We ask at which share of S replaced by Te the formation energy of Cs2HgS2 (Pbam) reaches −1.06 eV/atom, within 0.01 eV/atom. PET-MAD-S 1.6 calculations in UPET 0.3.1 answer this. Calculations are available only at 0, 25, 50, 75 and 100 %.

The search begins at 75 %, with a result of −0.97 eV/atom.
Too high so far. With one run, the way is unclear. We test 100 %, which gives −0.96 eV/atom.
The value moved away from the target. We go to the other side, to 25 %, and obtain −1.02 eV/atom.
The value moved the right way but not far enough. Going on to 0 % gives −1.06 eV/atom.
This value is close enough to −1.06 eV/atom. The search is complete after four runs.